### Crystals of three elements screened for a target maximum zone-centre phonon frequency without LO shift

This memo describes a search among 14 crystals of three elements for a crystal whose maximum zone-centre phonon frequency without LO shift is 362.39 cm⁻¹, within 20.00 cm⁻¹. Each candidate is calculated in turn with r2SCAN in the unnamed plane-wave code.

Earlier calculations give the mean nearest-neighbour distance of each candidate, as listed below.

| candidate | structure | mean nearest-neighbour distance (Å) |
|---|---|---|
| ZrSnO4 | Pc | 2.03 |
| VMo3N4 | P-6m2 | 2.13 |
| MnCoF6 | R-3 | 1.84 |
| MgZn3Te4 | P3m1 | 2.66 |
| CsCdF3 | cubic perovskite | 2.42 |
| TaGeC2 | R3m | 2.03 |
| Mg4Te3S | Cm | 2.63 |
| Al2NiW | Heusler | 2.60 |
| BaSrTe2 | R-3m | 3.41 |
| TaNbC2 | P-4m2 | 2.09 |
| Al5InSb6 | P31m | 2.68 |
| ZrCdO3 | cubic perovskite | 2.22 |
| Si9Ge3N16 | P1 | 1.74 |
| YInO3 | R32 | 2.18 |

Earlier results for crystals of three elements show that those with a larger mean nearest-neighbour distance mostly have a lower maximum zone-centre phonon frequency without LO shift. This guides the choice of candidates.

The search begins with TaNbC2. Its maximum zone-centre phonon frequency without LO shift is 720.63 cm⁻¹.

That is too high. A candidate with a larger mean nearest-neighbour distance is needed, so Al5InSb6 (2.68 Å) comes next and gives 317.67 cm⁻¹.

A linear estimate puts the target at a mean nearest-neighbour distance of about 2.61 Å. Of the remaining crystals, Al2NiW comes closest with 2.60 Å, and its calculation gives 317.44 cm⁻¹.

With Al2NiW, the value moved away from the target despite the rule of thumb, so the mean nearest-neighbour distance is not the whole story. The search carries on from here. Since the value is too low, the next choice is CsCdF3, with a smaller mean nearest-neighbour distance of 2.42 Å. The result is 375.07 cm⁻¹.

With this result, the search for a crystal near 362.39 cm⁻¹ is complete.